### Searching among crystals of space group P6_3/mmc for a prescribed elastic constant C33

We seek, among 10 crystals of space group P6_3/mmc, a crystal with an elastic constant C33 of 77.91 GPa to within 9.00 GPa. Each candidate is calculated in turn with PET-OMAD-S, using UPET. As a starting point, the following table lists the volume per atom for each candidate, as known from earlier calculations.

\begin{tabular}{lr}
\hline
candidate & volume per atom (Å³) \\
\hline
LiCdSn & 21.76 \\
Na3P & 23.18 \\
Mg2Sn & 22.41 \\
SrAl2P2 & 22.30 \\
TaBeSi & 12.68 \\
KSnP & 30.55 \\
Na3As & 24.87 \\
GaInO3 & 11.58 \\
Na3Sb & 28.91 \\
AlInS3 & 20.42 \\
\hline
\end{tabular}

Earlier results for crystals of space group P6_3/mmc show that those with a larger volume per atom mostly have a lower elastic constant C33. This guides the choice among the candidates.

1. For the first candidate, TaBeSi, the elastic constant C33 is found to be 282.27 GPa.
2. To bring the result down, a crystal with a larger volume per atom is chosen, namely Na3As at 24.87 Å³, and it yields 52.44 GPa.
3. Taking the last two results as lying on a straight line, one expects the target near a volume per atom of 23.52 Å³. We therefore calculate Na3P, whose volume per atom of 23.18 Å³ is the closest left, and obtain 59.72 GPa.
4. Joining the last two results by a straight line suggests a volume per atom of about 18.96 Å³ for the target. Among the crystals not yet calculated, AlInS3, with 20.42 Å³, lies nearest, and its result is 151.80 GPa.
5. The last two results, read as a straight line, place the target at a volume per atom of about 22.63 Å³. This points to Mg2Sn, the nearest of the remaining candidates at 22.41 Å³, which gives 73.30 GPa.

That agrees with 77.91 GPa within the tolerance, so this crystal is the one we were looking for.